Among 13 crystals of space group C2/m that contain nitrogen, we look for a band gap of 0.71 eV. A deviation of up to 0.10 eV is accepted. Candidates are calculated one by one with PBE, using GPAW 26.7.0. Geometry: relaxed with PBEsol before the calculations shown here. For every candidate, we already know the mean atomic mass:

| candidate | mean atomic mass (u) |
|---|---|
| YSc2Al3N6 | 29 |
| Ga2AsN | 57 |
| YAl4N5 | 27 |
| Al3BN4 | 18 |
| Hf6CN5 | 96 |
| GaAl3N4 | 26 |
| Ti2VCN2 | 31 |
| NbNO | 41 |
| ZrTiN2 | 42 |
| YSc4InN6 | 39 |
| Al3InN4 | 31 |
| ScAlN2 | 25 |
| Zr5WN6 | 60 |

In crystals of space group C2/m that contain nitrogen, mean atomic mass and band gap mostly move in opposite directions: a higher mean atomic mass goes with a smaller band gap. Earlier results show this, and we use it here. The first candidate is YAl4N5. Its band gap comes out at 1.86 eV. Since the result is too high, we choose a crystal with a higher mean atomic mass. This is Ga2AsN, at 57 u. Its result is 0.00 eV. A straight line through the last two results puts the target at a mean atomic mass of about 46 u. Of the remaining candidates, ZrTiN2 comes nearest (42 u). It gives 0.00 eV. Since the result is too low, we choose a crystal with a lower mean atomic mass. This is YSc2Al3N6, at 29 u. Its result is 0.73 eV. So this is the crystal we were looking for.